Suppose we want the volume per atom of ZrHf2TiN4 (Cm) to be 11.12 Å³, within 0.02 Å³. At which biaxial strain in the (001) plane does this happen? We find out through calculations with PBE, run in GPAW. Only -1.6, -0.8, 0, +0.8 and +1.6 % are available as settings for the runs, and any answer must be chosen from among them.

To get started, we calculate at 0 % and obtain 11.37 Å³. With a value that is too high, we can use what physics tells us to pick the next setting. In this case stretching a crystal usually gives it more volume, which points toward -1.6 %, and that setting gives 11.13 Å³. This is close enough to 11.12 Å³ to count as a match, so no further runs are needed. In total we made two runs.